### Determination of the biaxial strain in the (001) plane required for a target volume per atom in AlGa3P2N2 (Cmm2)

The aim was to identify the biaxial strain in the (001) plane at which AlGa3P2N2 (Cmm2) has a volume per atom of 15.883 Å³, within 0.020 Å³. To this end, MACE-MPA-0 calculations were carried out with MACE 0.3.16. The available settings are restricted to 0, +1.2, +2.4 and +3.6 %.

The first calculation, performed at 0 %, yielded 15.715 Å³. The value obtained so far was too low. Since stretching a crystal usually gives it more volume, the search moved to +2.4 %, which gave 16.019 Å³. Linear estimation from the last two runs gives approximately +1.3 %. The calculation was therefore performed at +1.2 %, the nearest setting available, and gave 15.874 Å³. The target of 15.883 Å³ is thus met within the tolerance, and the search was concluded after three runs.